Which of the 12 films that contain mercury reaches an ionisation energy of 5.158 eV, within 0.030 eV? The candidates are calculated in turn with PBE, using GPAW. Values of the band gap from earlier calculations are available for all candidates and are listed below.

```
candidate            crystal structure                     film  band gap (eV)
Cd2HgTe3(100)                    I-4m2                    9.4 Å          1.058
CdHgTeS(11-20)                     R3m                    4.4 Å          1.707
Hg3Te2Se(110)                        –  14 Å, Se at the surface          0.181
Zn2Hg3Te4Se(010)                    Cm                    6.7 Å          1.036
NaCr2HgSe4(11-20)                    –   8 Å, Hg at the surface          0.168
HgCdSe2(11-20)                    P3m1                    8.8 Å          1.108
Cd3Hg3Te2Se4(11-20)                  –   7 Å, Se at the surface          0.800
Zn2Hg2SeS3(11-20)                 P3m1                    8.2 Å          1.345
Hg5Te3Se2(100)                    Imm2                    6.9 Å          0.728
MgZn2HgO4(11-20)                  P3m1                    6.7 Å          1.040
ZnHgTeSe(11-20)                    R3m                    6.6 Å          1.160
ZnHgS2(11-20)                      R3m                    6.0 Å          1.535
```

Earlier results for films that contain mercury show that those with a larger band gap mostly have a higher ionisation energy. This guides the choice of the next candidate.

The first candidate is HgCdSe2(11-20), and its ionisation energy comes out as 5.646 eV. This is too high, so a crystal with a smaller band gap is chosen next: Hg3Te2Se(110), with a band gap of 0.181 eV. It gives 5.142 eV. This agrees with the target of 5.158 eV within the tolerance, which identifies the crystal sought after two runs.